Among 11 crystals that contain lithium, the task is to find one with a minimum direct gap of 3.503 eV, within 0.100 eV. Candidates were run with PBEsol in GPAW with local orbitals, one by one. The crystal structures were relaxed beforehand with PBE, a different method from the one used for the values here. The candidates are listed below together with their mean atomic mass, which was already available.

| candidate | structure | mean atomic mass (u) |
|---|---|---|
| LiGaAs2O7 | C2 | 31 |
| NaLiNb2O6 | Cmmm | 31 |
| Li3PO4 | Pmn2_1 | 14 |
| LiNbS2 | P6_3/mmc | 41 |
| Li3VO4 | Pmn2_1 | 17 |
| NaLiNbSbS6 | R3 | 44 |
| LiAlAs2O7 | C2 | 27 |
| NaLiTa2O6 | Cmmm | 49 |
| LiScAs2O7 | C2 | 29 |
| NaLiNbVS6 | R3 | 37 |
| NaLiNbPS6 | R3 | 35 |

Within crystals that contain lithium, the mean atomic mass and the minimum direct gap have mostly moved in opposite directions in earlier results: a higher mean atomic mass, a smaller minimum direct gap. That helps decide where to look.

Starting with Li3VO4, the calculated minimum direct gap is 3.893 eV. Too high, so we looked for a higher mean atomic mass. The choice is LiScAs2O7, whose mean atomic mass is 29 u, and the result is 3.487 eV. This crystal meets the target of 3.503 eV and is the one we wanted. The search took two runs.